**Search over share of Zn replaced by Cd for a target mean nearest-neighbour distance of ZnTe (zinc blende)**

Calculations (PBEsol, Quantum ESPRESSO) are used to find at which share of Zn replaced by Cd the mean nearest-neighbour distance of ZnTe (zinc blende) equals 2.66 Å, to within 0.01 Å. No settings other than 0, 25, 50, 75 and 100 % can be run.

Run 1, at 50 %: 2.69 Å.

Above target. To learn the direction, 25 % is tried next: 2.66 Å. The value is within the tolerance, and the search was stopped here, after two runs.